## Searching point defects in crystals that contain sulfur for a target change in volume per atom

This section identifies which of 11 point defects in crystals that contain sulfur has a change in volume per atom of -1.127 %, within 0.100 %. We calculated candidates one by one with PBE+D3(BJ) in GPAW 26.7.0.

Earlier calculations give the distance to the site's neighbours of every candidate. These values are listed below.

```
candidate	crystal structure	defect	mean distance to neighbours (Å)
W2Mo2Se5S3	P3m1	V-doped, cell of 36 atoms	2.415
SiSeS	P3m1	Ga-doped, cell of 27 atoms	2.499
TiSeS	P-3m1	Cl-doped, cell of 24 atoms	2.524
W2Mo2SeS7	P3m1	16.7% V	2.403
W2Se3S	P-6m2	Te-doped, cell of 36 atoms	2.698
PtSnSe3S	P3m1	P-doped, cell of 24 atoms	2.393
SnSeS	P3m1	Cl-doped, cell of 24 atoms	2.781
Bi2Sb2Te5S	Cm	Mg-doped, cell of 30 atoms	2.969
ZrTi2S6	P-3m1	V-doped, cell of 36 atoms	2.388
NbWS4	P-6m2	25% Sb	2.992
Ga3InSe3S	P3m1	As-doped, cell of 32 atoms	2.427
```

For point defects in crystals that contain sulfur, earlier results show that the change in volume per atom is mostly larger where the distance to the site's neighbours is larger. The search made use of this. Te-doped W2Se3S was calculated first. It gives 0.991 %. The result exceeds the target. Ga-doped SiSeS, with its smaller distance to the site's neighbours of 2.499 Å, gives 1.034 %. For Ga-doped SiSeS, the value went the wrong way. The distance to the site's neighbours alone does not decide the result. To lower the result, we chose V-doped ZrTi2S6, whose distance to the site's neighbours is smaller (2.388 Å). This gives -2.867 %. A straight line through the last two results points to a distance to the site's neighbours near 2.438 Å. The nearest candidate left is As-doped Ga3InSe3S (2.427 Å), and it gives -1.114 %. As-doped Ga3InSe3S meets the target with -1.114 %, after four runs.